### Li3Sb (Fm-3m): adjusting strain along [111] under uniaxial stress to reach a required mean nearest-neighbour distance

We seek the strain along [111] under uniaxial stress for which the calculated mean nearest-neighbour distance of Li3Sb (Fm-3m) equals 2.791 Å within 0.002 Å. All runs use PBEsol in GPAW. Calculations are available only at the following settings: -1, -0.5, 0, +0.5 and +1 %.

At +0.5 %, the starting point, the result is 2.820 Å. Result so far: too high. Physical basis for the next step: stretching a crystal usually moves its atoms apart. Next setting: 0 %, giving 2.818 Å. The value moved toward the target without reaching it, so we continue to -1 %. The result is 2.790 Å. The result lies within the tolerance of the target value, and the search stops after three runs. If the runs are interpolated, the setting that gives exactly 2.791 Å is about -0.964 %.